The target is an effective hole mass of 1.59 mₑ, within 0.05 mₑ, and the candidates are 8 crystals that contain selenium. Calculations with r2SCAN in the unnamed code are run for one of them at a time. From earlier calculations we already know the band gap of every candidate. They are collected here.

```
candidate	band gap (eV)
Zn3Be2Te3Se2 (R3m)	1.37
Mg2AlAgSe4 (I-42m)	2.38
AlAgSeS (I2_12_12_1)	2.09
Zn2SnTe2Se (Cm)	0.36
MgCd5SeS5 (P31m)	1.84
Mg2Hg2TeSe2S (Pm)	0.43
ScZnAsSe (R3m)	1.88
Cu4Se3C4SN4 (R3m)	2.29
```

We are guided by earlier results for crystals that contain selenium, in which those with a larger band gap mostly show a larger effective hole mass.

Our first choice is MgCd5SeS5. The result is 0.47 mₑ. The result falls short of the target. Next comes Cu4Se3C4SN4, with a larger band gap of 2.29 eV, and it gives 0.57 mₑ. Since the value is too low, we pick a candidate with a larger band gap. That is Mg2AlAgSe4, at 2.38 eV, which yields 1.62 mₑ. So this is the crystal in question, and no further candidates need to be checked.